Task: find the thickness of a film with (11-20) faces at which the minimum direct gap of Cs2O (R-3m) reaches 1.39 eV, within 0.01 eV. Each run calculates the minimum direct gap with HSE06 in VASP. Before these calculations, each structure was relaxed with PBE. Only the settings 4.3, 6.4, 8.5 and 10.7 Å are available for runs.

Starting at 4.3 Å, the result is 1.48 eV.
The first run was made at an end of the range, and its value exceeds the target. This leaves settings on one side only, and 6.4 Å, run next, gives 1.43 eV.
Continuing in the same direction to 10.7 Å gives 1.39 eV.
That is close enough to 1.39 eV, and no further runs are made.

For reference, the runs described above are listed below in the order they were carried out.

| thickness (Å) | minimum direct gap (eV) |
|---|---|
| 4.3 | 1.48 |
| 6.4 | 1.43 |
| 10.7 | 1.39 |